The task is to find the pressure at which the density of AlGaO3 (R-3) reaches 5.44 g/cm³, within 0.01 g/cm³, using PET-OMAD-S calculations in UPET. The available settings were limited to 0, 4, 8 and 12 GPa.

With the setting at 0 GPa, the first result is 5.26 g/cm³. So far the result is too low, and because pressure raises the density, the search moves to 4 GPa. There the calculation gives 5.35 g/cm³. According to a straight line through the two latest runs, the target should be met near 8.0 GPa. The nearest setting, 8 GPa, gives 5.44 g/cm³. This is within the tolerance, and the search ends after three runs.

All runs described above are listed below in the order in which they were made.

| pressure (GPa) | density (g/cm³) |
|---|---|
| 0 | 5.26 |
| 4 | 5.35 |
| 8 | 5.44 |